The question is which of 12 films with (100) faces has an ionisation energy of 5.5 eV, within 0.1 eV. The ionisation energy is calculated with r2SCAN in the unnamed plane-wave code, one candidate at a time. For each candidate, the mean nearest-neighbour distance had already been calculated. These values are as follows.

| candidate | crystal structure | film | mean nearest-neighbour distance (Å) |
|---|---|---|---|
| Al2O3(100) | C2/m | 17.4 Å | 1.7834 |
| SrBiIO2(100) | Cmcm | 11.7 Å | 2.4489 |
| Cd4HgTe4Se(100) | Imm2 | 6.8 Å | 2.7289 |
| Li2ScInO4(100) | I-4m2 | 8.5 Å | 2.0927 |
| Ga3As2P(100) | I-4m2 | 10.0 Å | 2.3908 |
| Cd2SiSnP4(100) | I-4 | 11.5 Å | 2.3592 |
| AlGaTeO6(100) | P-42_1m | 9.1 Å | 1.8745 |
| Cu2GeSe2S(100) | Cmc2_1 | 17.3 Å | 2.2861 |
| TiO2(100) | P2_1/c | 4.7 Å | 1.8342 |
| Ba2Sr2P2O(100) | I4/mmm | 9.6 Å | 2.7771 |
| Na3BiO4(100) | I-42m | 10.5 Å | 2.0845 |
| InTlS2(100) | I4/mcm | 3.9 Å | 2.6792 |

Earlier results for films with (100) faces show that those with a larger mean nearest-neighbour distance mostly have a lower ionisation energy, and this trend guided the choice.

The initial candidate, Ba2Sr2P2O(100), has a calculated ionisation energy of 2.3 eV.

The value being too low, the search turns to Na3BiO4(100), which has a smaller mean nearest-neighbour distance (2.0845 Å). Its calculated value is 6.1 eV.

From the last two results, a linear estimate points to a mean nearest-neighbour distance of about 2.1939 Å. Among the crystals not yet calculated, Cu2GeSe2S(100) lies nearest, at 2.2861 Å, and gives 4.9 eV.

The straight line connecting the two most recent results reaches the target at a mean nearest-neighbour distance of about 2.1853 Å, so Li2ScInO4(100), with 2.0927 Å, is calculated next. It gives 5.4 eV.

This crystal is therefore the one that was sought, and the search ended there.